Calculations with SevenNet-0 in SevenNet tell us at which biaxial strain in the (11-20) plane the density of SiGe3 (R3m) equals 4.45 g/cm³ within 0.01 g/cm³. The available runs use -2.4, -1.2, 0, +1.2 and +2.4 %, and nothing lies in between.

Starting at 0 %, we find 4.51 g/cm³.

The current result is too high. Since stretching a crystal usually lowers its density, the next run moves to +1.2 %, which gives 4.45 g/cm³. This meets the target of 4.45 g/cm³ within the tolerance, after two runs in total.